# The minimum direct gap of films with (100) faces and a search for a set value

Among 12 films with (100) faces, we look for one with a minimum direct gap of 3.082 eV, to within 0.100 eV. Candidates are calculated one after another with PBEsol in the unnamed plane-wave code. Earlier calculations give the mean nearest-neighbour distance of each candidate:

| candidate | crystal structure | film | mean nearest-neighbour distance (Å) |
|---|---|---|---|
| BaCaCu2O3(100) | – | 13 Å, Ca at the surface | 1.949 |
| AlIn4As3P2(100) | I-4m2 | 4.2 Å | 2.484 |
| Ga2In3As5(100) | Imm2 | 6.3 Å | 2.519 |
| Ba2Cu2O3(100) | – | 13 Å, Ba at the surface | 1.970 |
| Cd3Hg2SeS4(100) | I-4m2 | 6.3 Å | 2.493 |
| SrO2(100) | Cmcm | 10.3 Å | 1.806 |
| Al3Ga2Sb5(100) | C2 | 14.5 Å | 2.666 |
| SiGeN2O(100) | P2_1 | 14.4 Å | 1.688 |
| CuBiS2(100) | Pnma | 9.2 Å | 2.356 |
| CdHgS2(100) | Pna2_1 | 7.2 Å | 2.450 |
| Al4GaSb5(100) | Imm2 | 8.7 Å | 2.649 |
| ZrGeO4(100) | C2/m | 5.6 Å | 1.878 |

Earlier results for films with (100) faces show that those with a larger mean nearest-neighbour distance mostly have a smaller minimum direct gap. This guides the choice of the next candidate.

1. For the first candidate, CuBiS2(100), the result is 0.430 eV.
2. Below the target: the next choice is SiGeN2O(100), with a smaller mean nearest-neighbour distance of 1.688 Å, giving 3.132 eV.

This crystal is the one sought, and the search ends.